We have 12 films with (110) faces and want one with an ionisation energy of 5.3 eV, within 0.1 eV. The ionisation energy is calculated for one candidate at a time, with PBE using GPAW. Each candidate's band gap has been calculated before, and the values are summarised below.

```
candidate       crystal structure                     film  band gap (eV)
GaP(110)              zinc blende                   15.6 Å            1.2
Si2Sn(110)                   Imma          3.9 Å, H-capped            3.0
TaAlO4(110)                I4_1md                    6.9 Å            3.2
Si3GeC2(110)               C222_1                    9.1 Å            0.5
LiI(110)                rock salt                   10.6 Å            3.6
CsRbClF(110)                 P4mm                    9.5 Å            4.5
SnSiO4(110)              I4_1/amd                   11.6 Å            1.8
Na2Te(110)           antifluorite                   15.5 Å            2.0
AlAs(110)             zinc blende                    4.1 Å            1.9
Cs2TlFeF6(110)              Fm-3m                    6.6 Å            1.6
SnPbO2(110)                  Imma                    5.9 Å            1.2
Ga5Bi2Sb3(110)                  –  11 Å, Bi at the surface            0.3
```

For films with (110) faces, a larger band gap has mostly gone together with a higher ionisation energy in earlier results. We use this to decide which candidate to try.

The search starts with Ga5Bi2Sb3(110), which gives 4.1 eV. That is too low, so the next candidate should have a larger band gap: Cs2TlFeF6(110), at 1.6 eV. It gives 5.4 eV. Since the result lies within the tolerance of the target, this is the crystal we were searching for.